**Screening of crystals of four elements for a target minimum direct gap**

This record covers a search among 11 crystals of four elements for a minimum direct gap of 3.05 eV within 0.09 eV. The minimum direct gap of each candidate was calculated individually, using r2SCAN in the unnamed code. The mean nearest-neighbour distance of each candidate was already known from earlier calculations and is listed below.

```
candidate,structure,mean nearest-neighbour distance (Å)
Ga2BSbAs2,P3m1,2.30
Sr2HfPbO6,I4/m,2.18
Cs2AlAgCl6,Fm-3m,2.65
Zn2CdTe2Se,Cm,2.56
ScAl2InO6,P-3m1,1.92
BaTi2PbO6,Amm2,2.02
MgSnPb2Te4,P2/m,3.12
Ba2CaSn3O9,P-3m1,2.21
AlGa2Sb2As,C222_1,2.54
Li2HgSiSe4,I-42m,2.39
Zn2SiGeP4,I-4,2.29
```

The candidates were ordered using a trend found in earlier results for crystals of four elements: those with a larger mean nearest-neighbour distance mostly had a smaller minimum direct gap.

Run one was done for Zn2SiGeP4 and gave 1.66 eV. With the result too low, the search moved to a smaller mean nearest-neighbour distance: ScAl2InO6 (1.92 Å), which gave 3.83 eV. A linear estimate from the last two results placed the target near a mean nearest-neighbour distance of 2.05 Å. The closest remaining candidate, BaTi2PbO6 at 2.02 Å, returned 2.96 eV. This crystal satisfied the criterion, and the search was closed.